### Finding the uniaxial strain along z that gives ScAl3 (Cu3Au type) the wanted pressure

The question for ScAl3 (Cu3Au type) is at which uniaxial strain along z its pressure reaches -0.5 GPa, within 0.1 GPa. I am answering it with PBE calculations in the unnamed code. My runs are restricted to +0.6, +1.2, +1.8, +2.4 and +3 %.

At +1.2 % I get -1.0 GPa. The value so far was too low. Since stretching a crystal lowers the pressure in it, I moved to +0.6 %, on the side this points to, and obtained -0.5 GPa. This meets the target within the tolerance, so I concluded the search after two runs.